I used r2SCAN in the unnamed code to find which of 10 films that contain selenium reaches an ionisation energy of 6.19 eV. The tolerance was 0.07 eV, and each run covered one candidate. Here is the mean nearest-neighbour distance of each candidate, taken from earlier calculations.

```
candidate	crystal structure	film	mean nearest-neighbour distance (Å)
Sc2GeTe3Se(010)	Imm2	11.6 Å	2.6967
Ag3PSe4(100)	Pmn2_1	7.8 Å	2.3558
MgZn4SeS4(11-20)	R3m	7.7 Å	2.3015
Mg2CdSeS2(010)	Cmc2_1	7.1 Å	2.4170
In2CuAsSe2(100)	I-4m2	8.4 Å	2.5030
Zn3Hg2SeS4(11-20)	R3m	5.9 Å	2.3469
Cu2GeSe3(010)	Cc	11.9 Å	2.3698
Ba6Sn3Pb3Se4O14(100)	–	9 Å, Se at the surface	2.2543
TlAgSe(010)	Pnma	6.9 Å	2.7378
ZnCdSe2(11-20)	P3m1	10.3 Å	2.4728
```

For films that contain selenium, earlier results link the two properties in opposite directions. Those with a larger mean nearest-neighbour distance mostly have a lower ionisation energy. I picked candidates on that basis. The first candidate is Ag3PSe4(100). Its ionisation energy comes out as 5.65 eV. This falls short. Ba6Sn3Pb3Se4O14(100) has a smaller mean nearest-neighbour distance, 2.2543 Å, so I tried it next. It gives 6.46 eV. A straight line through the last two results puts the target at a mean nearest-neighbour distance of about 2.2881 Å. MgZn4SeS4(11-20) comes nearest among those left, at 2.3015 Å. It gives 6.23 eV. So this is the crystal that meets 6.19 eV.